In this example we search 15 crystals that contain iodine for one with a Fermi velocity of 3.73 ×10⁵ m/s, within 0.20 ×10⁵ m/s. Each candidate's Fermi velocity is calculated in turn with PBE in VASP. Before we begin, it helps to look at the volume per atom of each candidate, known from earlier calculations.

| candidate | structure | volume per atom (Å³) |
|---|---|---|
| Co2PI | P-6m2 | 16.0 |
| Cd2SbI | P4/mmm | 30.1 |
| MgCuPI | P4/mmm | 21.0 |
| NiAgAsI | R3m | 22.4 |
| Ti2IN | P-6m2 | 15.6 |
| Ni2PI | R-3m | 16.6 |
| Ni2PI | Cm | 18.3 |
| MnZnPI | P3m1 | 23.5 |
| CoNiPI | P3m1 | 21.0 |
| Fe2PI | P-6m2 | 17.5 |
| MnNiPI | P3m1 | 18.4 |
| Cd2SbI | R-3m | 31.0 |
| Cd2AsI | R-3m | 27.8 |
| Fe2PI | R-3m | 17.5 |
| MnCoPI | P3m1 | 19.3 |

Among crystals that contain iodine, a larger volume per atom has mostly gone with a higher Fermi velocity in earlier results, and this helps us decide what to try next.

We begin with Cd2AsI, which gives a Fermi velocity of 5.75 ×10⁵ m/s. Too high. Following the rule of thumb, we move to a smaller volume per atom and try NiAgAsI (22.4 Å³), which gives 3.71 ×10⁵ m/s. This is close enough, so this crystal is our answer after two runs.